We search 12 crystals that contain gallium for one with a mean nearest-neighbour distance of 1.94 Å, within 0.04 Å. Each candidate is calculated in turn with PBEsol in the unnamed code.

The mean atomic mass is already known for every candidate and is listed below.

| candidate | structure | mean atomic mass (u) |
|---|---|---|
| Ga3In5 | Fmmm | 97.91 |
| Ga3BAs2N2 | Pm | 49.73 |
| Ga6SbAsP4 | C222 | 61.58 |
| GaIn3N4 | P3m1 | 58.78 |
| GaP | WC type | 50.35 |
| Ga3AsN2 | I-4m2 | 52.02 |
| ScAlGa2O6 | C2/m | 30.74 |
| GaP | wurtzite | 50.35 |
| Zn2GaPN4 | I-4 | 35.94 |
| GaIn5P6 | P3m1 | 69.14 |
| Ga2In2AsN3 | R3m | 60.75 |
| Ga7In | I4/mmm | 75.36 |

Among crystals that contain gallium, a higher mean atomic mass has in earlier results mostly gone with a larger mean nearest-neighbour distance, and we use this to pick the next candidate. For GaP (wurtzite), the first candidate, the mean nearest-neighbour distance is 2.35 Å. The result is above the target. Next is ScAlGa2O6, with a lower mean atomic mass of 30.74 u, which gives 1.86 Å. Linear estimation from the last two results points to a mean atomic mass of about 33.94 u. Next is Zn2GaPN4, closest at 35.94 u, giving 1.79 Å. This goes against the rule of thumb, since Zn2GaPN4 moved away from the target. The mean atomic mass is clearly not the only factor, and the search goes on. Since the value is too low, we move to Ga3BAs2N2, which has a higher mean atomic mass (49.73 u). The result is 1.95 Å. The search ends with Ga3BAs2N2, which gives 1.95 Å. This took four runs.